**Finding the biaxial strain in the (10-10) plane that gives InCuO2 (R-3m) a target maximum zone-centre phonon frequency without LO shift**

For InCuO2 (R-3m), we search for the biaxial strain in the (10-10) plane that gives a maximum zone-centre phonon frequency without LO shift of 647.1 cm⁻¹ within 2.0 cm⁻¹, using PBEsol in VASP 6.6.1. Runs exist only at the following settings: -1, -0.5, 0, +0.5 and +1 %.

A first run at 0 % returns 655.5 cm⁻¹. That is too high, and one run does not show which way to go, so a second run follows at -0.5 %. It gives 664.3 cm⁻¹.

From a linear estimate through the last two points, the target lies near +0.48 %. We take +0.5 %, the nearest setting, and get 647.3 cm⁻¹. The result is close enough to the target, and no further run is needed.